# Screening crystals that contain carbon by density

The aim is to find, among 10 crystals that contain carbon, one with a density of 6.2 g/cm³, within 0.4 g/cm³. Candidates are calculated one by one with PET-MAD-S 1.6 in UPET. The candidates and their known mean atomic masses:

| candidate | structure | mean atomic mass (u) |
|---|---|---|
| Ta4WC5 | Immm | 96.8 |
| Si12Ge3C | R3 | 35.4 |
| Ti3SiC2 | P6_3/mmc | 32.6 |
| TaAlC2 | R-3m | 58.0 |
| SnGeSiC | R3m | 57.9 |
| Hf2TaNbC4 | P2/m | 84.9 |
| Zr2TaSi3C6 | P3m1 | 43.3 |
| Hf5C2N3 | I4/mmm | 95.8 |
| MgSnCS | R3m | 46.8 |
| MoGeC2 | R3m | 48.2 |

Among crystals that contain carbon, earlier results link a higher mean atomic mass to a higher density in most cases. The search uses this. The first run, on MgSnCS, yields 3.8 g/cm³. Below the target. Next is TaAlC2, whose mean atomic mass is higher at 58.0 u, giving 9.2 g/cm³. The last two results, joined by a straight line, place the target at a mean atomic mass of about 51.8 u. MoGeC2, at 48.2 u, is nearest and gives 6.4 g/cm³. This crystal fits the target, and no further candidates are needed.